The question is which of 11 films with (11-20) faces that contain phosphorus reaches an ionisation energy of 4.01 eV, within 0.06 eV. Candidates are calculated one after another using PBEsol in SIESTA 5.4.2.

Known mean nearest-neighbour distance of the candidates, taken from earlier calculations:

| candidate | crystal structure | film | mean nearest-neighbour distance (Å) |
|---|---|---|---|
| Zn2Si2BiAsP2(11-20) | – | 8 Å, Bi at the surface | 2.3703 |
| Zn2Si2SbAsP2(11-20) | – | 8 Å, Sb at the surface | 2.3456 |
| Cs2TiPCl(11-20) | P-6m2 | 4.3 Å | 2.9272 |
| ZnSiAsP(11-20) | – | 8 Å, As at the surface | 2.3207 |
| CaIn2P2(11-20) | P6_3/mmc | 4.0 Å | 2.5641 |
| Ga2PN(11-20) | R3m | 5.3 Å | 2.0277 |
| In2SbP(11-20) | R3m | 4.4 Å | 2.5922 |
| GaInP2(11-20) | P3m1 | 4.0 Å | 2.3632 |
| ZnCdPF(11-20) | P-6m2 | 8.1 Å | 2.3255 |
| TlSbPBr(11-20) | R3m | 4.0 Å | 2.7419 |
| Zn2PI(11-20) | P3m1 | 4.0 Å | 2.3591 |

Earlier results for films with (11-20) faces that contain phosphorus show that those with a larger mean nearest-neighbour distance mostly have a lower ionisation energy. This guides the choice.

The search begins with ZnCdPF(11-20), whose ionisation energy is 5.01 eV. Since the value is too high, CaIn2P2(11-20) is tried next for its larger mean nearest-neighbour distance of 2.5641 Å. It gives 3.95 eV. The search ends here, with this crystal as the answer.